# Required biaxial strain in the (010) plane for a target in-plane stress in Si2Ge7Sn3 (Cm)

For Si2Ge7Sn3 (Cm), which biaxial strain in the (010) plane gives an in-plane stress of -1.0 GPa within 0.2 GPa? Calculations with GFN1-xTB in tblite 0.8.0 answer this. Results can be obtained only for -2, -1, +1 and +2 %.

At +2 %, the first calculation gives 1.9 GPa. The value so far is too high. Since more stretching needs more tensile stress, the next setting is -1 %. It gives -1.0 GPa. This is within the tolerance. The search ends after two runs.